# How to screen crystals that contain lead for a target Young's modulus

In this example, the question is which of 11 crystals that contain lead has a Young's modulus of 35.02 GPa, within 2.00 GPa. We calculate the Young's modulus for one candidate at a time, using PET-MAD-S 1.6 in UPET 0.3.1.

The table below collects the volume per atom for all candidates, known from earlier calculations.

| candidate | volume per atom (Å³) |
|---|---|
| ZnPbS2 (R-3m) | 20.962 |
| SnPb2C3 (Imm2) | 17.844 |
| PtPb4 (Ccce) | 28.155 |
| GeSn5Pb4 (Imm2) | 36.556 |
| Ca3PbF8 (Cmmm) | 14.469 |
| NaPb3 (Cu3Au type) | 29.351 |
| Pb2SeS3 (Fmm2) | 24.837 |
| SrTl2PbI6 (C2/m) | 42.976 |
| CuPb4Se4S4 (R3m) | 26.569 |
| GeSn2Pb (R3m) | 33.962 |
| Pb2BrN (R-3m) | 24.026 |

For crystals that contain lead, earlier results show a common pattern: when the volume per atom is larger, the Young's modulus is mostly lower. Let's use that to pick candidates.

1. We begin with ZnPbS2. Its calculated Young's modulus is 61.40 GPa.
2. Because the result is too high, we choose CuPb4Se4S4, whose volume per atom of 26.569 Å³ is larger. Its result is 40.01 GPa.
3. Next, we draw a straight line through the last two results. It meets the target near a volume per atom of 27.877 Å³, so we take PtPb4, the closest remaining candidate at 28.155 Å³, and get 36.01 GPa.

This crystal matches the target, which ends the search after three runs.